Finding the pressure that gives Al2In2Sb3As (Imm2) the mean nearest-neighbour distance I want

To find the pressure at which Al2In2Sb3As (Imm2) has a mean nearest-neighbour distance of 2.735 Å (within 0.002 Å), I ran a series of PET-OMat-S calculations with UPET. Runs are only possible at 0, 0.5, 1 and 2 GPa, so the answer has to come from one of those settings.

A first calculation at 0 GPa comes out at 2.776 Å. Because pressure usually brings the atoms closer together, a result that is too high points toward 1 GPa. Running that setting gives 2.760 Å. Drawing a straight line through the two most recent points puts the target near 2.56 GPa, so the next run is at 2 GPa, the closest setting available, and it yields 2.735 Å. This is close enough to the target of 2.735 Å, and the search ends after three runs.